I looked for a crystal among 13 crystals that contain arsenic whose transverse speed of sound is 3.00 km/s to within 0.03 km/s, computing one at a time with r2SCAN+D3(BJ) in VASP 6.6.1. The table gives the mean atomic mass, known beforehand for all candidates.

\begin{tabular}{lr}
\hline
candidate & mean atomic mass (u) \\
\hline
Al3BSb2As2 (Amm2) & 60.64 \\
In3SbAsP (Imm2) & 95.35 \\
AlGaIn2As4 (Pmm2) & 78.25 \\
Al4Ga2Sb3As2P (Pm) & 66.12 \\
As3P (R-3m) & 63.93 \\
Al3InSb2As2 (Amm2) & 73.64 \\
Al3GaSb2As2 (Amm2) & 68.00 \\
GaInAs2 (P3m1) & 83.60 \\
CdSnAs2 (P-4m2) & 95.24 \\
Al4Sb3As (P-43m) & 68.52 \\
Ga3SbAsP (Imm2) & 72.80 \\
MgSiAs2 (I-42d) & 50.56 \\
AlGaInAs3 (P3m1) & 72.72 \\
\hline
\end{tabular}

Among crystals that contain arsenic, those with a higher mean atomic mass have mostly had a lower transverse speed of sound in earlier results. That guides which candidate to try.

I started with AlGaInAs3. Its transverse speed of sound comes out as 2.81 km/s. As the value fell short of the target, Al4Ga2Sb3As2P, whose mean atomic mass is lower at 66.12 u, was calculated next and gave 3.00 km/s. It matches 3.00 km/s, which ends the search after two runs.